We want the biaxial strain in the (010) plane at which Si3Ge3SnC (Cm) has an in-plane stress of −2.32 GPa, to within 0.20 GPa, and we find it with PBEsol calculations in GPAW 26.7.0. Results can be obtained for -1.5, -0.75, +0.75 and +1.5 % and nothing in between.

To begin with, a run at +0.75 % gives 1.15 GPa. The value so far is too high. Since more stretching needs more tensile stress, the next setting to try is −1.5 %, which gives −2.37 GPa. This meets the target of −2.32 GPa within the tolerance, so no further runs are needed. In all, the search took two runs. To hit −2.32 GPa exactly, interpolation between the runs points to roughly −1.468 %.